# Finding a wanted transverse speed of sound among crystals of space group Cm

The task is to find which of 8 crystals of space group Cm has a transverse speed of sound of 3.706 km/s, within 0.070 km/s. The transverse speed of sound is calculated for one candidate at a time, with MACE-MPA-0 in MACE.

For all candidates, the mean atomic mass is known in advance. The values follow.

| candidate | mean atomic mass (u) |
|---|---|
| AlInO3 | 37.96 |
| Si10GeC | 30.46 |
| NiPd6PtSi4Ge4 | 80.95 |
| Al3In3Bi2SbAs3 | 99.16 |
| Al2GaSb3As4P2 | 70.88 |
| Y2GeSnO7 | 43.74 |
| ZrSiN2O | 32.66 |
| Ta2W3N5 | 98.35 |

Earlier results for crystals of space group Cm show a trend. Those with a higher mean atomic mass mostly have a lower transverse speed of sound. This guides the choice. The rule applies only to crystals of space group Cm.

The opening candidate is Ta2W3N5, with a result of 2.983 km/s. Too low. The next pick is Al2GaSb3As4P2, whose mean atomic mass is lower, at 70.88 u. The result is 2.090 km/s. With Al2GaSb3As4P2, the result drifted away from the target. So the mean atomic mass is only a rough guide. The search goes on. To bring the value up, a crystal with a lower mean atomic mass is chosen: ZrSiN2O, at 32.66 u. It gives 3.723 km/s. This crystal is the one sought. The search ends.